Among 11 crystals that contain cobalt, a crystal is sought whose formation energy lies within 0.100 eV/atom of -2.787 eV/atom. The formation energy is obtained candidate by candidate from PBE+U calculations in VASP. The known values of mean atomic mass for the candidates are collected in the table below.

```
candidate   structure  mean atomic mass (u)
Nb2V2Co2O9      P-3c1                 36.64
CoSeO3F        P2_1/c                 34.15
CrCoAg2F7        Imma                 41.79
Mn3CoF8           P-4                 31.31
Sr4Co2O7         Cmce                 44.64
RbZrCoF7         Cmcm                 36.86
MnCoBi2O6        C2/c                 62.78
GdCo4C         P6/mmm                 67.50
Gd2Ga9Co3        Cmcm                 79.91
Ca3GdCoO6        R-3c                 39.31
CsScCoF6         Imma                 38.98
```

The choice among the candidates draws on earlier results for crystals that contain cobalt, in which those with a higher mean atomic mass mostly also have a higher formation energy.

The search started from CrCoAg2F7, for which the calculated formation energy is -2.209 eV/atom. The result lies above the target. Accordingly, CoSeO3F was selected, whose mean atomic mass of 34.15 u is lower. Its calculation yielded -1.456 eV/atom. The result for CoSeO3F did not follow the rule of thumb and moved away from the target. The mean atomic mass is therefore not the sole determinant, and the search continues. Since the value exceeds the target, the next candidate was chosen with a lower mean atomic mass. This is Mn3CoF8, at 31.31 u, and the result was -2.777 eV/atom. This crystal meets the requirement, and the search is accordingly closed.